**Searching crystals that contain yttrium for a target effective electron mass**

There are 9 crystals that contain yttrium to choose from. We want one with an effective electron mass of 0.543 mₑ, give or take 0.020 mₑ. Each candidate is calculated in turn with r2SCAN in VASP. The band gap of every candidate is already known from earlier calculations. Here they are.

| candidate | structure | band gap (eV) |
|---|---|---|
| LaYAl2O6 | I-42m | 4.18 |
| Y7ScIn4N12 | I4/mmm | 0.54 |
| YSc2Al3N6 | Amm2 | 1.30 |
| YSc3Al2N6 | Pm | 1.41 |
| YScBN3 | Pm | 1.28 |
| Y2Sc4AlIn3N10 | C2 | 1.64 |
| Y2Sc5GaN8 | C222 | 0.75 |
| Y2ScGaO6 | R3 | 4.85 |
| LiYSeO | P3m1 | 1.81 |

For crystals that contain yttrium, earlier results point one way. When the band gap is larger, the effective electron mass is mostly larger too. That helps decide which candidate to try.

For YSc2Al3N6, the first candidate, the effective electron mass is 0.426 mₑ. To bring the value up, we need a larger band gap. LiYSeO has 1.81 eV and gives 0.815 mₑ. A linear estimate points to a band gap near 1.45 eV. The nearest remaining candidate is YSc3Al2N6, with 1.41 eV. Its result is 0.526 mₑ. This is the crystal the search was looking for.